Adjustment of thickness of a film with (100) faces to set the electron affinity of HfO2 (P4_2/nmc)

Sought: the thickness of a film with (100) faces that gives HfO2 (P4_2/nmc) an electron affinity of 1.598 eV ± 0.010 eV. Method: HSE06@PBE. Program: GPAW 26.7.0. The calculations used structures previously relaxed with LDA. Calculations are available only at 3.5, 5.3, 7.1 and 8.8 Å.

The first run, at 7.1 Å, gives 1.391 eV. The value falls short of the target. One run does not show which way to go, so the next is at 3.5 Å, giving 1.599 eV. The deviation from the target 1.598 eV is within the tolerance, so the search stops here.